### Matching a wanted density within crystals that contain selenium

Which of 13 crystals that contain selenium has a density of 7.482 g/cm³, within 0.100 g/cm³? The density is calculated for one candidate at a time with PBE+D3(BJ) in GPAW.

The table below gives the known mean atomic mass of every candidate.

| candidate | mean atomic mass (u) |
|---|---|
| Hf3Nb2Te2Se8 (P3m1) | 107.22 |
| MoSeS (R3m) | 68.99 |
| CuSe (NiAs type) | 71.26 |
| Al7GaTe3Se3S2 (Pm) | 58.90 |
| MoSeS (P6_3mc) | 68.99 |
| TaWSe2S2 (P-6m2) | 97.81 |
| HfTi4Se10 (P-3m1) | 77.31 |
| TaNbSe3S (P3m1) | 90.47 |
| Li2Ga2Se3S (P3m1) | 52.79 |
| Zr2HfSeS5 (P3m1) | 66.69 |
| AlGa9In2Se12 (P31m) | 76.32 |
| Ga4In2Se3S3 (Cm) | 70.14 |
| Ga4Te3Se (P3m1) | 92.58 |

Previous work on crystals that contain selenium shows that their mean atomic masses and densities mostly increase together, which guides the selection. We begin with Al7GaTe3Se3S2. Its density comes out as 3.787 g/cm³. Too low. The next candidate should have a higher mean atomic mass, so we take TaWSe2S2 (97.81 u). Its result is 8.430 g/cm³. Based on a straight line through the last two values, the target lies at a mean atomic mass of approximately 89.87 u. The closest candidate not yet calculated is TaNbSe3S, at 90.47 u, and its result is 7.438 g/cm³. This crystal is therefore the one sought, and the search ends after three runs.